For WTe2 (P6_3/mmc), the band gap should reach 1.199 eV, give or take 0.020 eV. The setting varied is the number of layers, and each run uses LDA in SIESTA. Runs are available only at the following settings: 1, 2, 3 and 4 layers.

The first run, at 3 layers, gives 0.827 eV.

The value is below the target, and a single run cannot tell the direction. A second run at 1 layer gives 1.205 eV.

This is close enough to 1.199 eV, so no further runs are needed.